Among 10 crystals that contain arsenic, we seek one with a volume per atom of 17.40 Å³ within 0.50 Å³. The volume per atom is calculated for one candidate at a time with r2SCAN in VASP 6.6.1. For every candidate, the mean atomic mass is available beforehand and is summarized in the table.

| candidate | structure | mean atomic mass (u) |
|---|---|---|
| WMoAs2P2 | Cm | 81.9 |
| AlBAs2 | Cm | 46.9 |
| CoAs2 | Pnnm | 69.6 |
| TlAuAs2 | P4/mmm | 137.8 |
| LaNi2As2 | I4/mmm | 81.2 |
| AlGa4As5 | R3m | 68.0 |
| MnAs | NiAs type | 64.9 |
| BeSn2PbAs4 | I-4 | 94.2 |
| Cs4As3Cl3 | Cm | 86.3 |
| CuAsF4 | R-3m | 35.7 |

For crystals that contain arsenic, prior data suggest that the mean atomic mass and the volume per atom rise together: a higher mean atomic mass mostly coincides with a larger volume per atom. This relation is used to guide the search.

We begin with BeSn2PbAs4, for which the volume per atom comes out as 27.45 Å³.

With the result too high, MnAs is selected for its lower mean atomic mass (64.9 u). Its calculated value is 17.35 Å³.

Accordingly, this is the crystal in question, and the search ends here.